This section locates the strain along [010] under uniaxial stress at which the calculated uniaxial stress of Ga4SbAs2P (Amm2) equals 2.13 GPa, within 0.20 GPa. All runs use PET-MAD-S 1.6 in UPET. Runs can be carried out only at -2, -1, +1 and +2 %, with no intermediate settings.

At -1 %, the initial calculation yields -0.96 GPa. +1 % is chosen next because the value is too low and more stretching needs more tensile stress. This run gives 1.06 GPa. From a straight line through the last two runs, the target lies near +2.1 %. Running at the nearest setting, +2 %, yields 2.03 GPa. The search ends at +2 %, where the result of 2.03 GPa matches 2.13 GPa within tolerance, after three runs.

For reference, each run is listed below in order of execution.

```
strain (%),uniaxial stress (GPa)
-1,-0.96
1,1.06
2,2.03
```